At which pressure does the lattice parameter a of HfTiN2 (P4/mmm) reach 3.0606 Å, within 0.0020 Å? This section answers the question with PBEsol calculations in VASP 6.6.1. Calculations are available at 0, 2.5, 5, 7.5 and 10 GPa and at no other settings.

At 2.5 GPa, the first run gives a value of 3.0849 Å. We know that pressure usually shortens the lattice parameters. With the current value too high, this points to 5 GPa as the next setting, which gives 3.0765 Å. A straight line through the last two runs reaches the target at about 9.7 GPa. The nearest available setting is 10 GPa, which gives 3.0605 Å. This meets the tolerance, and the search finishes.